We search for the biaxial strain in the (001) plane that sets the band gap of Ca3SbAs (Pmm2) to 0.815 eV within 0.005 eV. Each run uses PBE in VASP. Calculations are available only at -1, 0, +1 and +2 %.

The first run, at 0 %, gives 0.754 eV.

This is below the target. We probe a second setting, +2 %, to find the trend. The result is 0.815 eV.

This agrees with the target within the tolerance, and the search ends.